MgZnO2 (P3m1): the strain along [0001] under uniaxial stress for a given band gap

At which strain along [0001] under uniaxial stress does the band gap of MgZnO2 (P3m1) reach 1.64 eV, within 0.01 eV? Calculations with LDA in Quantum ESPRESSO answer this. The geometries come from an earlier relaxation with PBEsol. Runs are possible only at 0, +1.5, +3 and +4.5 %.

The search begins at 0 %, which gives 1.75 eV. At the extreme setting of the first run, the value is too high. This leaves settings on one side only. The search moves to +3 %. It gives 1.68 eV. A linear estimate from the last two runs puts the target at about +4.7 %. The closest setting on offer is +4.5 %. It gives 1.64 eV. This matches the target of 1.64 eV within the tolerance. The search stops here.